For Ge2TeSe (R-3m), which pressure gives a density of 6.29 g/cm³, within 0.01 g/cm³? We answer this with calculations in UPET, using PET-OMAD-S. Calculations can be run only at the following settings: 0, 0.5, 1 and 1.5 GPa.

A first calculation at 0.5 GPa yields 6.25 g/cm³. The value so far is too low. Since pressure raises the density, the next setting to try is 1.5 GPa, which gives 6.36 g/cm³. A linear estimate from the last two runs puts the target at roughly 0.86 GPa. We therefore run at 1 GPa, the closest available setting, and obtain 6.31 g/cm³. The search ends without a setting that fits. Between 0.5 GPa and 1 GPa, which sit next to each other among the available settings, the results bracket 6.29 g/cm³ but both miss the tolerance. The nearer one is 1 GPa, giving 6.31 g/cm³, and a straight-line estimate places the target at about 0.83 GPa.